Crystals that contain zirconium with a given mean nearest-neighbour distance

The search seeks, among 11 crystals that contain zirconium, one with a mean nearest-neighbour distance of 2.15 Å to within 0.02 Å, calculating each candidate in turn with r2SCAN in the unnamed code. The table lists the known mean atomic mass of every candidate.

\begin{tabular}{lr}
\hline
candidate & mean atomic mass (u) \\
\hline
ZrSnS4 (Imma) & 56.36 \\
ZrWC2 (P-6m2) & 74.77 \\
ZrSnSe3 (R3m) & 89.37 \\
K4ZrCO6 (Imm2) & 29.64 \\
Zr2TiGeO8 (I-4) & 35.91 \\
ZrAl4C4 (P-3m1) & 27.47 \\
Ba2CaZr3O9 (P-3m1) & 48.83 \\
ZrTi3Si8 (Cm) & 38.29 \\
Sr3ZrRuO7 (I4mm) & 47.26 \\
ZrSi3Ge5Pb (Imm2) & 74.58 \\
ZrHf3N4 (P4/mmm) & 85.34 \\
\hline
\end{tabular}

Among crystals that contain zirconium, a higher mean atomic mass has mostly gone with a larger mean nearest-neighbour distance in earlier results. The choice of candidates follows this rule. Starting with ZrSnS4, the result is 2.56 Å. To lower the result, ZrAl4C4, with a lower mean atomic mass of 27.47 u, is calculated next: 2.04 Å. From the last two results, a linear estimate gives a mean atomic mass of about 33.58 u. The closest candidate left is Zr2TiGeO8 (35.91 u), which gives 1.87 Å. Zr2TiGeO8 moves the result away from the target, so more than mean atomic mass matters. Since the value is too low, Sr3ZrRuO7 follows, with its higher mean atomic mass of 47.26 u. The result is 2.15 Å. This meets the target of 2.15 Å within the tolerance, so the crystal is the one looked for.